Question: which of 8 crystals that contain carbon has a maximum zone-centre phonon frequency without LO shift of 553 cm⁻¹, within 7 cm⁻¹? The maximum zone-centre phonon frequency without LO shift is calculated for one candidate at a time with SevenNet-l3i5 in SevenNet.

Earlier calculations give the following mean nearest-neighbour distance for the candidates.

| candidate | mean nearest-neighbour distance (Å) |
|---|---|
| Hf3Nb3Al6C10 (P-3m1) | 2.1124 |
| Ga4CO4 (Cmc2_1) | 1.8998 |
| Hf2VC3 (P-3m1) | 2.2283 |
| Na4CaCS (P-6m2) | 2.6637 |
| TaNbC2 (P4/mmm) | 2.2461 |
| Zr2CN (R-3m) | 2.3300 |
| Hf4VC5 (R-3m) | 2.2582 |
| Zr2HfCN2 (I4/mmm) | 2.2935 |

Earlier results for crystals that contain carbon show that a larger mean nearest-neighbour distance mostly goes with a lower maximum zone-centre phonon frequency without LO shift. This guides the choice of the next candidate.

For Hf3Nb3Al6C10, calculated first, the result is 840 cm⁻¹.

Since the value is above the target, Na4CaCS follows, with its larger mean nearest-neighbour distance of 2.6637 Å. It gives 310 cm⁻¹.

Straight-line estimate: mean nearest-neighbour distance 2.4109 Å. Next: Zr2CN, at 2.3300 Å. Result 553 cm⁻¹.

This crystal is the one sought. Search complete.